**Locating a desired band gap among crystals that contain lithium**

This section looks among 10 crystals that contain lithium for one whose band gap lies within 0.070 eV of 1.779 eV. Each candidate was calculated in turn with r2SCAN in VASP. The crystal structures were relaxed beforehand with a different method, PBEsol. The following table gives the known mean atomic mass for every candidate.

| candidate | mean atomic mass (u) |
|---|---|
| LiInSe2 (I4_1/amd) | 69.9 |
| Li4InAu2Sn (R3m) | 81.9 |
| LiWO3 (cubic perovskite) | 47.8 |
| LiLaZn4Ge4 (P4mm) | 69.8 |
| LiHgTe (Pnma) | 111.7 |
| NaLiTa3MnO8 (R3m) | 54.0 |
| BaLi2MgAs2O8 (P-3) | 32.4 |
| Li2IrMoO6 (R3) | 39.8 |
| LiAsSe2 (Cc) | 60.0 |
| CaLiP (P-62m) | 26.0 |

Earlier results for crystals that contain lithium show that those with a higher mean atomic mass mostly have a smaller band gap, and I used this to guide the choice.

I began with LiWO3, which gave 0.000 eV. With the result too low, a lower mean atomic mass was called for, and CaLiP (26.0 u) came next, giving 1.742 eV. Its value matches the target of 1.779 eV within the tolerance, so this is the crystal I was looking for.